**Comparing films with (100) faces against a target electron affinity**

The aim is to find, among 12 films with (100) faces, a crystal with an electron affinity of 2.789 eV within 0.090 eV. Candidates are calculated one after another with r2SCAN in VASP 6.6.1. The crystal structures had been relaxed with PBE before these calculations. The table lists the band gap of each candidate, taken from earlier calculations.

| candidate | crystal structure | film | band gap (eV) |
|---|---|---|---|
| GaIn2Sb2As(100) | Imm2 | 8.9 Å | 1.0 |
| Sr2MgWO6(100) | I4/m | 5.6 Å | 3.0 |
| BaFe2P2O8(100) | P-1 | 8.1 Å | 0.7 |
| In5Sb4As(100) | I-4m2 | 9.3 Å | 0.8 |
| Al6Ga4Sb5As5(100) | – | 8 Å, Sb at the surface | 0.8 |
| VAlO4(100) | I-4m2 | 7.4 Å | 1.6 |
| La4Y2O9(100) | C2/m | 13.5 Å | 2.1 |
| CsClO3(100) | Pmn2_1 | 16.4 Å | 5.8 |
| MgSiN2(100) | Pna2_1 | 13.3 Å | 2.6 |
| HfO2(100) | – | 10 Å, O at the surface | 4.6 |
| LiGeBO4(100) | I-4 | 11.4 Å | 3.9 |
| YNbO4(100) | P2_1 | 5.2 Å | 3.2 |

The choice here is guided by earlier results for films with (100) faces: a larger band gap mostly comes with a smaller electron affinity.

1. Calculating LiGeBO4(100) first gives an electron affinity of 3.628 eV.
2. Too high. A larger band gap should help, so HfO2(100) (4.6 eV) comes next and yields 2.762 eV.

This is the crystal that was sought, and no further candidates need to be checked.